Search over pressure for a chosen volume per atom of TeO3 (R-3c)

For TeO3 (R-3c), the pressure is sought at which the volume per atom comes to 11.090 Å³ (within 0.060 Å³). Calculations with PET-MAD-S 1.6 in UPET were used for this. Runs can only be performed at the following settings: 0, 5, 10 and 15 GPa.

The first run, at 0 GPa, gives 11.553 Å³.

The value so far is too high. Since pressure lowers the volume per atom, the next run uses 5 GPa, which gives 11.084 Å³. The run at 5 GPa gives 11.084 Å³, which is within the tolerance. The search is therefore complete after two runs.